This report follows a search among 10 crystals that contain beryllium. The target is a band gap of 0.54 eV within 0.10 eV, and we calculate each candidate with RPBE in GPAW. The crystal structures come from an earlier relaxation with PBEsol. The table below lists the mean atomic mass of each candidate, which is already known.

| candidate | structure | mean atomic mass (u) |
|---|---|---|
| BeS | zinc blende | 20.5 |
| ZnBe3O4 | Amm2 | 19.6 |
| Zn4BeCdHg2Te4Se4 | Fmm2 | 100.7 |
| BeAu | P2_13 | 103.0 |
| LiBeAgS2 | I-4m2 | 37.6 |
| BeTe | zinc blende | 68.3 |
| Zn2BeHgTe2Se2 | Pmm2 | 94.2 |
| ZnBeTeSe | P3m1 | 70.2 |
| ZnBeTeSe | R3m | 70.2 |
| BeSe | zinc blende | 44.0 |

The choice follows a trend from earlier results for crystals that contain beryllium: where the mean atomic mass is higher, the band gap is mostly smaller.

We start with ZnBe3O4, which gives 3.73 eV. To bring the value down, we take Zn2BeHgTe2Se2, a crystal with a higher mean atomic mass of 94.2 u. The result is 0.54 eV. This is the crystal in question, and the search ends after two runs.